Finding among crystals of space group Pna2_1 a crystal with a given band gap

This search looks among 9 crystals of space group Pna2_1 for one whose band gap equals 2.89 eV, within 0.10 eV. Candidates are calculated one after the other with PBE in Quantum ESPRESSO 7.5. Before the search begins, the mean nearest-neighbour distance of each candidate is taken from earlier calculations and listed in the table that follows.

| candidate | mean nearest-neighbour distance (Å) |
|---|---|
| Al2O3 | 1.8167 |
| ScBN2 | 1.6969 |
| ScAlN2 | 1.9480 |
| ScGaN2 | 2.0016 |
| LiInSe2 | 2.5828 |
| ScInN2 | 2.1266 |
| MgGeN2 | 1.9307 |
| LiP5 | 2.2631 |
| SiO2 | 1.6258 |

The choice of candidates is guided by earlier results for crystals of space group Pna2_1: there, a larger mean nearest-neighbour distance mostly comes with a smaller band gap. The first crystal to be calculated is Al2O3, and the result is 4.79 eV. The result is above the target. The search therefore moves to a crystal with a larger mean nearest-neighbour distance, LiP5 (2.2631 Å), which gives 1.25 eV. The last two results, joined by a straight line, meet the target at a mean nearest-neighbour distance of about 2.0563 Å. Of the remaining crystals, ScGaN2 (2.0016 Å) is closest. It gives 3.21 eV. By a straight line through the two latest results, the target lies near a mean nearest-neighbour distance of 2.0443 Å. So next is ScInN2, at 2.1266 Å: 1.98 eV. The search ends here without a match. Judging by the results so far and the rule that guided the search, the wanted crystal should have a mean nearest-neighbour distance between 2.0016 Å and 2.1266 Å, yet none of the untried candidates falls in that range. The closest result came from ScGaN2, at 3.21 eV.